Volume per atom of MoS2 (P6_3/mmc) as a function of pressure

The goal is a volume per atom of 16.67 Å³ for MoS2 (P6_3/mmc), within 0.04 Å³. The setting varied is the pressure. Calculations use SevenNet-0+D3(BJ) in SevenNet. Runs are possible only at the following settings: 0, 1.5, 3 and 4.5 GPa.

The first run is at 0 GPa. It gives 17.02 Å³. The value so far is too high. Since pressure lowers the volume per atom, the next setting is taken from the side this points to. That setting is 3 GPa. It gives 16.47 Å³. A straight line through the last two runs reaches the target at about 1.9 GPa. The nearest available setting is 1.5 GPa. The run at 1.5 GPa gives 16.69 Å³. This meets the tolerance. The workflow ends the search.